Here we look for a crystal with a band gap of 1.107 eV, within 0.100 eV, among 15 crystals that contain lithium. One candidate at a time is calculated with optB88-vdW using CP2K 2026.2.

From earlier calculations we already know the formation energy of each candidate. The table lists them.

```
candidate   structure  formation energy (eV/atom)
NaLiTaNbS6         R3                     -1.1603
LiCuH2         P4/mmm                     -0.1173
LiAgTcCl6          R3                     -1.0854
LiInSe2         P-4m2                     -0.8974
Li2CuAs      P6_3/mmc                     -0.5343
KLiSn4Br10       I422                     -1.2793
Li2CuSb      P6_3/mmc                     -0.4254
LiPdSi2          Cmcm                     -0.2096
LiGaS2          I-42d                     -1.2068
Li2GeS3            Cc                     -1.0729
KLiSn4I10        I422                     -1.0484
LiIn        CsCl type                     -0.3007
Li2GaInS4         I-4                     -1.1599
LiCl           I4/mmm                     -2.0264
LiAgCl2           R3m                     -1.3322
```

Here a trend helps: among crystals that contain lithium, a higher formation energy mostly goes with a smaller band gap, according to earlier results. This guides which candidate to try next.

The first candidate is Li2CuSb, and its band gap comes out as 0.000 eV.

This is too low, so a crystal with a lower formation energy is taken next: LiInSe2, with -0.8974 eV/atom. It gives 1.050 eV.

Here we have found the crystal we wanted, after two runs.